For GaInTe2 (I4/mcm), we search for the pressure that gives a lattice parameter c of 6.624 Å within 0.008 Å. The calculations use r2SCAN in the unnamed code. Only the settings 0, 1, 2 and 4 GPa are open to calculation.

The search begins at 0 GPa, where the result is 6.785 Å.

The value so far is too high. Since pressure usually shortens the lattice parameters, the next run moves to 2 GPa, which gives 6.694 Å.

A linear estimate from the last two runs places the target near 3.5 GPa. We run at 4 GPa, the closest setting available, and obtain 6.628 Å.

This lies within the tolerance of the target, so the search ends.